The aim is to find, among 13 crystals that contain germanium, one with a Young's modulus of 344.6 GPa, within 9.0 GPa. Candidates are calculated one by one with PET-OMAD-S in UPET 0.3.1.

Earlier calculations give the volume per atom of each candidate:

| candidate | volume per atom (Å³) |
|---|---|
| SiGe3C2 (P6_3/mmc) | 12.76 |
| Si4GeC (C222_1) | 16.28 |
| ZnCu2GeS4 (I-42m) | 18.17 |
| Pt2SiGe (P2_1/m) | 15.52 |
| Si6GeSn4C (P-4m2) | 22.41 |
| CaRu2Ge2 (I4/mmm) | 17.68 |
| TaNbSi2Ge2 (Cm) | 15.19 |
| Si4GeCN8 (R3m) | 8.51 |
| Cu2HgGeTeSeS2 (Cm) | 22.23 |
| Pt6Si2Ge (Cmcm) | 15.65 |
| WSiGe (Pmc2_1) | 14.79 |
| GeO2 (I4_1/amd) | 10.49 |
| Ge3SeS2 (P-3m1) | 19.82 |

In earlier results for crystals that contain germanium, volume per atom and Young's modulus mostly move in opposite directions. A candidate with a larger volume per atom is therefore expected to have a lower Young's modulus.

The search starts with Cu2HgGeTeSeS2, which gives 57.9 GPa. Below the target. Si4GeCN8 has a smaller volume per atom, 8.51 Å³, and gives 341.6 GPa. This crystal meets the target of 344.6 GPa, and the search ends after two runs.